Biaxial strain in the (001) plane and the volume per atom of Ti4Nb3Al9 (P4/mmm): locating a target value

The task is to find the biaxial strain in the (001) plane at which Ti4Nb3Al9 (P4/mmm) has a volume per atom of 16.05 Å³. A deviation of 0.03 Å³ is allowed. Each run is a calculation with revTPSS, done in VASP 6.6.1. Calculations are available only at -3, -2, -1 and 0 %.

The first setting is -1 %. The value there is 15.86 Å³. We have a value that is too low. It is known that stretching a crystal usually gives it more volume. This points to 0 % as the next setting. That run gives 16.04 Å³. The result lies within the tolerance. We are done after two runs.